**Determination of the strain along [0001] under uniaxial stress that sets the minimum direct gap of ZnBeS2 (P3m1)**

Question: at which strain along [0001] under uniaxial stress does the minimum direct gap of ZnBeS2 (P3m1) reach 2.73 eV, within 0.02 eV? Calculations with LDA (VWN) in FLEUR MaX-R8.1 are used to answer it. All calculations start from structures relaxed earlier with PBEsol. Only the settings 0, +1, +2 and +3 % are accessible to the calculations.

Run 1 is made at 0 %. Result: 3.05 eV. Because the starting setting lies at the edge of the range and its result is too high, the remaining settings all lie on one side. Of these, +2 % is run next and yields 2.84 eV.

By a linear estimate through the last two points, the target lies at about +3.0 %. The next run uses +3 % and yields 2.72 eV. With this result inside the tolerance of the target, the search is complete.